What we set out to find was the pressure that brought the volume per atom of Te3O4 (Pmmm) to 21.624 Å³ within 0.200 Å³, using PBE+D3 calculations in CP2K 2026.2. Only the settings 0, 2, 4, 6 and 8 GPa are admissible for the calculations.

Our first try was at 0 GPa, which came out at 22.810 Å³. At this point the value was too high. We knew that pressure lowers the volume per atom, so we moved to 4 GPa, which gave 20.911 Å³. We drew a straight line through the last two points, which hit the target near 2.5 GPa. We ran at 2 GPa, the closest setting we had, and got 21.724 Å³. This result was close enough to the target of 21.624 Å³, and the search ended after three runs.

All of the runs from above are collected in the table below, first to last.

| pressure (GPa) | volume per atom (Å³) |
|---|---|
| 0 | 22.810 |
| 4 | 20.911 |
| 2 | 21.724 |